**Ga2InAsP2 (P3m1): finding the pressure that gives a chosen band gap**

Using r2SCAN in VASP 6.6.1, I searched for the pressure that brings the band gap of Ga2InAsP2 (P3m1) to 0.782 eV, within 0.010 eV. The settings are limited to 0, 2, 4 and 6 GPa, so any run has to use one of them.

At 0 GPa, the first run gave 0.651 eV.

The first run, made at the limit of the available settings, produced a value that was too low. All remaining candidates therefore lay on one side of it, and of these I took 2 GPa, which gave 0.785 eV.

Since this lies within the tolerance, no further runs were needed. The search took two runs in total.

By interpolating between the runs, I place the exact target of 0.782 eV at about 1.96 GPa.